**Search among crystals of four elements for a given effective electron mass**

Which of 10 crystals of four elements has an effective electron mass of 0.318 mₑ, within 0.020 mₑ? The effective electron mass is calculated with RPBE in GPAW 26.7.0, one candidate at a time. All structures come from an earlier relaxation with PBE.

Earlier calculations give the band gap of each candidate:

| candidate | band gap (eV) |
|---|---|
| Mg2SiSnO6 (R3) | 3.51 |
| ZrHfPb2O6 (P4mm) | 2.28 |
| Ba2ZrPbO6 (P4/mmm) | 0.30 |
| LaTaPb2O6 (Pmm2) | 2.09 |
| ScAl2BiO6 (R3) | 3.03 |
| NaLiAg8Cl10 (P-1) | 1.55 |
| NaLaSeO (R3m) | 2.26 |
| Na2TaNbO6 (R3) | 2.75 |
| SiGe2SnO8 (P-1) | 1.43 |
| Tl3BiSbCl9 (P3m1) | 2.64 |

Earlier results for crystals of four elements show that those with a larger band gap mostly have a larger effective electron mass. This guides the choice among the candidates.

The calculation for SiGe2SnO8 comes first and yields 0.190 mₑ. The value is too low. With a larger band gap of 2.26 eV, NaLaSeO is next and gives 0.485 mₑ. A linear estimate from the last two results points to a band gap of about 1.79 eV. The closest remaining candidate is NaLiAg8Cl10, at 1.55 eV, which gives 0.317 mₑ. With 0.317 mₑ, NaLiAg8Cl10 meets the target of 0.318 mₑ after three runs.